## Finding the biaxial strain in the (001) plane at which PtSn2 (fluorite) reaches a target mean nearest-neighbour distance

Which biaxial strain in the (001) plane gives PtSn2 (fluorite) a mean nearest-neighbour distance of 2.7742 Å, allowing 0.0008 Å? The answer comes from calculations with PBEsol, run in GPAW. Runs can only be done at -2.4, -1.6, -0.8 and 0 %. Nothing in between is available.

We start at -1.6 % and obtain 2.7797 Å.

So far the result is too high. It is known that stretching a crystal usually moves its atoms apart. This points to -2.4 % as the next setting, and it gives 2.7742 Å. This lies within the tolerance, and the search ends.